This section looks for the pressure at which the minimum direct gap of ZnSiN2 (P3m1) comes to 1.87 eV (to within 0.01 eV). The calculations use GLLB-SC in GPAW. The calculations use structures that had previously been relaxed with PBE. A run may be requested at 0, 1.5, 3, 4.5 and 6 GPa, but not at any other setting.

Starting at 1.5 GPa, we obtain 1.77 eV. This is below the target. With only one result, the direction is not yet known, so a second run at 4.5 GPa is needed. It yields 1.87 eV. The result falls within the tolerance, so no further runs are needed. In all, two runs were made.